**Screening of crystals of space group R3c for a chosen formation energy**

Which of 11 crystals of space group R3c comes to a formation energy of -0.8962 eV/atom, within 0.0800 eV/atom? Calculations with WC in SIESTA, made one candidate at a time, answer this. Earlier calculations give the volume per atom for every candidate, as shown below.

| candidate | volume per atom (Å³) |
|---|---|
| AlInS3 | 19.6 |
| ZnSiTe3 | 25.9 |
| LiTaO3 | 10.5 |
| BiFeO3 | 12.1 |
| MnRuO3 | 10.0 |
| ZnSiS3 | 16.8 |
| Ag3PO3 | 13.3 |
| RuBiO3 | 11.9 |
| AlGaO3 | 9.2 |
| AlBiO3 | 11.0 |
| Ag3AsO3 | 13.9 |

Earlier results show a tendency among crystals of space group R3c: a larger volume per atom mostly goes with a higher formation energy. This served as a guide for the choice.

1. A first calculation for ZnSiS3 gave -0.6485 eV/atom.
2. With the result too high, a smaller volume per atom was called for, and Ag3PO3 (13.3 Å³) came next, giving -0.8318 eV/atom.

That places the crystal within the tolerance, and the search among the candidates ended there.